## BaO (rock salt): setting the band gap by varying the share of Ba replaced by Sr

The question is at which share of Ba replaced by Sr the band gap of BaO (rock salt) reaches 2.038 eV, within 0.030 eV. This is answered by calculations with PBEsol in the unnamed plane-wave code. Calculations can be carried out at 0, 25, 50, 75 and 100 % only.

At 100 %, a value of 3.196 eV is obtained. 75 % was taken next, giving 2.321 eV. This follows because the first run, made at an extreme setting, was too high, so only settings on one side were left.

Moving in the same direction, a run at 50 % was made, since the last step did not go far enough. It yields 2.037 eV. With this, the tolerance is satisfied and the search was stopped.